### CoSi2 (fluorite): control of the density by variation of the biaxial strain in the (110) plane

The aim is to identify the biaxial strain in the (110) plane for which the density of CoSi2 (fluorite) equals 5.05 g/cm³ to within 0.01 g/cm³. This is addressed by calculations with the unnamed code at the PBEsol level. Only the settings 0, +1, +2 and +3 % could be sampled in the runs.

Starting at +2 %, the calculation yields 5.00 g/cm³.

It is known that stretching a crystal usually lowers its density. With the value so far too low, +1 % was therefore calculated next, giving 5.05 g/cm³. Since the deviation from 5.05 g/cm³ is within the tolerance, this setting was accepted and the search was terminated after two runs.